We ask at which strain along [0001] under uniaxial stress the Young's modulus of GaInN2 (R-3m) reaches 223 GPa, within 1 GPa, and answer this with PBEsol calculations in Quantum ESPRESSO 7.5. It should be kept in mind that the calculations were restricted to 0, +1, +2 and +3 %.

Starting at 0 %, the result is 247 GPa. With the extreme setting already giving too high a value, the search can only proceed in one direction. The next run therefore uses +1 %, and the value it gives is 241 GPa.

The value approached the target but did not reach it. Moving on to +2 %, the result is 233 GPa. A linear estimate from the last two results places the target near +3.2 %. We therefore run at +3 %, the closest available setting, and obtain 223 GPa. That result is close enough to the target, so no further runs are needed. In total the search took four runs.